BaCrSb2 (I4/mmm): pressure required for a target maximum atomic spin moment

For BaCrSb2 (I4/mmm), the pressure giving a maximum atomic spin moment of 3.19 μB within 0.01 μB is located with PBE calculations in VASP 6.6.1. The accessible settings are limited to 0, 2, 4 and 6 GPa.

At 0 GPa, the first run yields 3.28 μB.

The first run, at the limit of the available settings, gave too high a value. Only the settings on one side are left, and 2 GPa is tried next: 3.19 μB. This is within tolerance of the target, and the search ends.